# Selection of crystals that contain antimony by formation energy

This entry searches 11 crystals that contain antimony for a formation energy of 0.1705 eV/atom, allowing a deviation of 0.0200 eV/atom. Each candidate is calculated separately with N12 in VASP. Listed below is the mean nearest-neighbour distance of each candidate, as found in earlier calculations.

```
candidate   structure  mean nearest-neighbour distance (Å)
Ga4SbAs3           Cm                               2.4717
In6Sb3As2P         Cm                               2.6523
AlGaInSb3        P3m1                               2.6769
ZnSnSbP            Cc                               2.4719
LiCu2SbS4       I-42m                               2.3143
NiCuPdSb         Pmmm                               2.6508
InSb             Pmna                               2.9945
Cu2AgSbS4       I-42m                               2.3329
MgGeSb2         I-42d                               2.6830
GeSb             Pmna                               2.8325
ZnSnSb2         I-42d                               2.6867
```

Earlier results for crystals that contain antimony show that those with a larger mean nearest-neighbour distance mostly have a higher formation energy. This guides the choice of candidates. The first calculation concerns In6Sb3As2P, and the result is −0.0726 eV/atom. Since the value is too low, GeSb is calculated next, its mean nearest-neighbour distance (2.8325 Å) being larger. The result is 0.1571 eV/atom. Its value lies within the tolerance, and this crystal is accordingly the one that was sought. The search required two runs.